The question is at what biaxial strain in the (0001) plane the minimum direct gap of Si3N4 (P31c) reaches 5.16 eV, to within 0.03 eV. It is answered by calculations with PBE+D2 in Quantum ESPRESSO. The geometries used here come from an earlier relaxation with PBE. For reference, the available settings are -3, -2, -1 and 0 %, and no others.

The first run, at 0 %, gives 4.73 eV. As the opening run used the end-most setting and the result was too low, the search can only go one way from here. -2 % gave 5.09 eV. The change was in the right direction but too small, so -3 %, further along, is tried next. It gives 5.22 eV. No setting hits the target. -3 % and -2 % are neighbours and 5.16 eV lies between their results, but neither is within the tolerance. Closest is -3 % at 5.22 eV. A straight line between the two reaches 5.16 eV at about -2.5 %.